A worked example: biaxial strain in the (001) plane and the Fermi velocity of ZrN (rock salt)

Here we search for one setting. What biaxial strain in the (001) plane brings the Fermi velocity of ZrN (rock salt) to 10.46 ×10⁵ m/s? We accept any result within 0.02 ×10⁵ m/s. The runs use VASP 6.6.1 with r2SCAN. Keep in mind that we cannot pick any setting we like. Runs exist for -1, 0, +1 and +2 % and nothing else.

The first run is at 0 %. It gives 10.39 ×10⁵ m/s. The result lies below the target. One run gives no direction, so we test +2 %. That gives 10.02 ×10⁵ m/s. The value moved away from the target. We reverse and run at -1 %. This gives 10.45 ×10⁵ m/s. That is within the tolerance, so the search ends.